Finding a wanted elastic constant C11 among crystals of space group P3m1

The search covers 12 crystals of space group P3m1. The goal is an elastic constant C11 of 194.0 GPa within 10.0 GPa, calculated for each candidate in turn with PBEsol in Quantum ESPRESSO.

The table below lists the mean nearest-neighbour distance of each candidate, taken from earlier calculations.

```
candidate  mean nearest-neighbour distance (Å)
Al3AsP2                                 2.3808
MgBeCdS3                                2.2854
Cd6SeS5                                 2.5369
Zn2TeS                                  2.3992
Al2InN3                                 1.9222
TaVN                                    2.0499
GaBSbP                                  2.1458
GaInBP3                                 2.1950
GaBPN                                   1.7737
ZrGeC2                                  2.0284
AlB3AsP3                                2.0307
GaAlN2                                  1.9089
```

The choice follows a trend from earlier results for crystals of space group P3m1. Where the mean nearest-neighbour distance is larger, the elastic constant C11 is mostly lower.

The search begins with GaInBP3. The calculation yields an elastic constant C11 of 137.3 GPa. That is too low, so the next candidate has a smaller mean nearest-neighbour distance: TaVN, with 2.0499 Å. It gives 486.3 GPa. A linear estimate from the last two results points to a mean nearest-neighbour distance near 2.1714 Å. The closest remaining candidate is GaBSbP (2.1458 Å), which yields 193.2 GPa. That matches the target of 194.0 GPa, and the search ends after three runs.